The Fermi velocity of K (bcc) as the pressure is varied

This section finds the pressure that gives K (bcc) a Fermi velocity of 8.142 ×10⁵ m/s, within 0.020 ×10⁵ m/s. All runs used PBEsol as implemented in the unnamed plane-wave code. Only 0, 1, 2 and 3 GPa are available as settings for the runs.

The run at 0 GPa gives 8.368 ×10⁵ m/s. The result of the first run was too high. That run used a setting at the end of the range, so only one side was left to search. With 2 GPa, the value was 8.150 ×10⁵ m/s. This is within the tolerance, and the search ends.